We want the pressure at which TiO2 (rutile) has a volume per atom of 10.51 Å³, within 0.03 Å³. To find it, runs are made with PBE in the unnamed plane-wave code. Runs are possible at -2, -1, 0, 0.3, 0.7, 1.5, 3, 7.5 and 10 GPa and at no other settings.

Starting at 0 GPa, we obtain 10.65 Å³. So far the result is too high. Given that pressure lowers the volume per atom, the setting on the side indicated is 0.3 GPa, and it yields 10.64 Å³. From the last two runs, a linear estimate places the target near 4.20 GPa. The run at 3 GPa, the nearest available, yields 10.50 Å³. That meets the target: at 3 GPa the result is 10.50 Å³, found after three runs.